We search 12 crystals with the rock-salt structure for a crystal with a minimum direct gap of 8.338 eV, accepting deviations up to 0.100 eV. Each candidate is calculated separately with PBEsol in FLEUR MaX-R8.1. The crystal structures were taken from an earlier relaxation with PBE.

To guide the search, we use the mean atomic mass, which is known for each candidate and is shown below.

| candidate | mean atomic mass (u) |
|---|---|
| KF | 29.0 |
| MgO | 20.2 |
| TlBr | 142.1 |
| SrO | 51.8 |
| SrTe | 107.6 |
| LiCl | 21.2 |
| SrS | 59.8 |
| CsCl | 84.2 |
| SrSe | 83.3 |
| AgCl | 71.7 |
| NaCl | 29.2 |
| BeO | 12.5 |

For crystals with the rock-salt structure, earlier results indicate that a higher mean atomic mass mostly comes with a smaller minimum direct gap, so the next candidate is picked accordingly.

As the first candidate we take KF. Its minimum direct gap comes out at 5.852 eV. To raise the value toward the target, a crystal with a lower mean atomic mass is chosen next: BeO, at 12.5 u, which gives 8.293 eV. This lies within the tolerance around the target of 8.338 eV, so this crystal is the one sought, found after two runs.